We searched 16 crystals that contain oxygen for a crystal whose density equals 4.19 g/cm³ to within 0.20 g/cm³, calculating one candidate at a time with PBE+D4 in VASP.

Known values of the mean atomic mass for all candidates were as follows.

| candidate | structure | mean atomic mass (u) |
|---|---|---|
| SnO2 | rutile | 50.2 |
| Al2O3 | P-3m1 | 20.4 |
| EuO | rock salt | 84.0 |
| ZnO | P4_2/mnm | 40.7 |
| SnO | Pmn2_1 | 67.4 |
| Hf2Pd2Se2Br2O3 | P6mm | 85.1 |
| CoO | rock salt | 37.5 |
| SiO2 | P4_12_12 | 20.0 |
| SiO2 | I4/mmm | 20.0 |
| SiO2 | P4_32_12 | 20.0 |
| Al2O3 | P-6m2 | 20.4 |
| In2O3 | R-3c | 55.5 |
| FeO | rock salt | 35.9 |
| Sr3SnO | Pm-3m | 79.5 |
| TiO2 | P4_2/mnm | 26.6 |
| BPO4 | I-4 | 17.6 |

Candidates were selected using the trend found earlier for crystals that contain oxygen: a higher mean atomic mass mostly came with a higher density.

The search began with Hf2Pd2Se2Br2O3, which gave 6.82 g/cm³. The next candidate, In2O3, was chosen for its lower mean atomic mass of 55.5 u, because the previous value was too high. It gave 7.10 g/cm³. Contrary to the expected trend, In2O3 gave a value further from the target, which showed that the mean atomic mass was not the sole factor. The search was continued. Since the value exceeded the target, the next candidate had a lower mean atomic mass. This was Al2O3 (P-3m1) (20.4 u), which gave 2.96 g/cm³. The straight line through the previous two results reached the target at a mean atomic mass of about 30.8 u. Among those left, TiO2 was nearest, at 26.6 u, and its result was 4.22 g/cm³. This value agreed with the target of 4.19 g/cm³ within the tolerance, and the crystal was taken as the one sought.